Screening crystals that contain cobalt for a target density

One of 11 crystals that contain cobalt is wanted whose density is 9.8 g/cm³ within 0.3 g/cm³. The density comes from MACE-MPA-0 runs in MACE, one crystal per run.

The mean atomic mass of each candidate, known beforehand, is listed below.

| candidate | structure | mean atomic mass (u) |
|---|---|---|
| Ti2TaCo6 | C222 | 70.03 |
| CoPdSi4 | I4_1/amd | 46.28 |
| Al7CoCu4Ir4 | Cmm2 | 79.43 |
| Mn3Co5 | P3m1 | 57.43 |
| CoNiMoSi6 | I4mm | 42.45 |
| FeCo3 | C2/c | 58.16 |
| Al4CoNi3 | Pmmm | 42.87 |
| FeCoPt2 | R3m | 126.23 |
| MnFeCoNi5 | Pmm2 | 57.90 |
| FeCoPt | C2/m | 103.29 |
| Co7Rh | Amm2 | 64.43 |

In earlier results for crystals that contain cobalt, mean atomic masses and densities mostly rise together: a higher mean atomic mass, a higher density. The selection follows this trend.

We start with FeCoPt and obtain 13.0 g/cm³. The value exceeds the target, so the next candidate has a lower mean atomic mass. Al7CoCu4Ir4, at 79.43 u, gives 9.8 g/cm³. This crystal matches the target value 9.8 g/cm³, so the search stops after two runs.